We ask which of 14 crystals that contain tin has a Young's modulus of 35.7 GPa, within 6.0 GPa. We compute the Young's modulus for one candidate at a time with PET-MAD-S 1.6 in UPET 0.3.1. The following table lists the mean nearest-neighbour distance of every candidate from earlier calculations.

```
candidate     structure  mean nearest-neighbour distance (Å)
Ge5SnTe6             Pm                               2.8415
Mg4Cu3AuSn4       P-43m                               2.6873
Ni3Sn2P2           R-3m                               2.3386
SnBiSbTe4          C2/m                               3.0418
MgSnTeSe         P4/mmm                               2.9697
GeSnPb4            P3m1                               2.8432
SnP               P-3m1                               2.4239
K2Sn2SbP           P3m1                               2.9850
Sn8Se5S3           C2/m                               2.9518
Sn4Se5S3             Cm                               2.6442
Ge5SnN8              Pm                               1.8471
Ga2SnPbAs2P2         Cm                               2.5448
Ba3ZrSn2O9        P-3m1                               2.2424
BeCdSn2P4           I-4                               2.3364
```

Among crystals that contain tin, those with a larger mean nearest-neighbour distance mostly have a lower Young's modulus, according to earlier results. The search uses this trend. The search begins with Mg4Cu3AuSn4. Its Young's modulus is 100.1 GPa. The result is too high. We therefore pick a crystal with a larger mean nearest-neighbour distance: SnBiSbTe4, at 3.0418 Å. It gives 33.4 GPa. This lies within the tolerance, so this crystal is the one looked for.